## Tuning the band gap of CdS (zinc blende) by thickness of a film with (110) faces

The thickness of a film with (110) faces is sought at which the band gap of CdS (zinc blende) comes to 1.677 eV, within 0.030 eV. The band gap is calculated with PBEsol in VASP 6.6.1. The admissible settings are 4.2, 6.2, 8.3 and 10.4 Å, and no others.

First run, at 10.4 Å: 1.547 eV.

Since the first run already sat at an end of the range and came out too low, every remaining candidate lies on one side of it. Next: 6.2 Å. Result: 1.753 eV.

Target bracketed by 6.2 Å and 10.4 Å. Next: 8.3 Å, giving 1.666 eV.

This is close enough to the target, and the search ends here after three runs.